The question here is at which strain along [001] under uniaxial stress the density of HfTiPb2O6 (P4mm) comes within 0.004 g/cm³ of 9.009 g/cm³. I answered it with MACE-MPA-0+D3(BJ) calculations in MACE 0.3.16. Calculations are possible at -1, -0.5, 0, +0.5 and +1 % only, and at no other setting.

At 0 %, the first run gives 8.988 g/cm³. So far the value is too low. Since stretching a crystal usually lowers its density, I moved to -1 %, which gives 9.032 g/cm³. Taking the last two runs and joining them by a straight line gives about -0.48 % for the target. Running -0.5 %, the closest available, gives 9.009 g/cm³. With this result the search is finished, after three runs in total.